To find a crystal among 15 crystals that contain sodium whose elastic constant C12 equals 95.85 GPa within 1.00 GPa, we calculated the elastic constant C12 candidate by candidate using PET-MAD-S 1.6 in UPET.

The following table gives, for each candidate, the mean nearest-neighbour distance known from earlier calculations.

```
candidate,mean nearest-neighbour distance (Å)
Na3Li3P2 (P3m1),2.670
K2Na3F5 (I4/mmm),2.316
NaLiNb2O4 (P-3m1),2.158
Na2MgZnAs2 (P-4m2),2.749
Na3LiI4 (R-3m),3.139
Na3Li2F5 (R-3m),2.161
NaAlAg3 (P6/mmm),2.776
NaAgCl2 (R-3m),2.797
Na2AuSn (F-43m),3.015
NaSr2CBr (P4mm),2.731
NaIn3Sb2Te2 (P-4m2),2.855
NaYF4 (R-3m),2.257
Na4LiBr5 (I4/mmm),2.871
Na2Ag2TeSe (P4mm),2.912
NaLaTeSe (R3m),3.103
```

Among crystals that contain sodium, earlier results indicate that a larger mean nearest-neighbour distance is mostly accompanied by a lower elastic constant C12. This relation was used to select the next candidate.

1. The first candidate, NaAlAg3, gives an elastic constant C12 of 42.96 GPa.
2. The value falls short of the target, and we therefore selected NaLiNb2O4, whose mean nearest-neighbour distance of 2.158 Å is smaller. Its calculation gives 95.64 GPa.

This crystal is therefore the one sought, and the search ended after two runs.